Goal: find the pressure at which Ba2Sc4ZrHfO12 (Pm) has a lattice parameter c of 5.643 Å within 0.008 Å, using MACE-MPA-0 calculations in MACE. At settings other than 0, 4, 8 and 16 GPa, no runs can be done.

A first calculation at 0 GPa returns 5.733 Å. Next is 4 GPa, chosen because pressure usually shortens the lattice parameters and the value so far is too high. It gives 5.685 Å. Following a straight line through the last two runs leads to about 7.5 GPa. At 8 GPa, nearest to that, the result is 5.641 Å. This falls within the tolerance, so the search for 5.643 Å ends with three runs.